Density of Ce2BeAs2Te (P-6m2) as a function of pressure

Ce2BeAs2Te (P-6m2): the pressure that gives a density of 5.287 g/cm³ within 0.030 g/cm³ is sought. Each run uses PBEsol in the unnamed code. Only 0, 1.5, 3, 4.5 and 6 GPa are open for calculation.

The first calculation, at 3 GPa, returns 5.427 g/cm³. Current result: too high. Because pressure raises the density, 0 GPa is the setting to try next. The run gives 5.100 g/cm³. Straight-line estimate: 1.7 GPa. Next run at 1.5 GPa, the nearest available, returns 5.269 g/cm³. This is within tolerance of the target, so the search ends.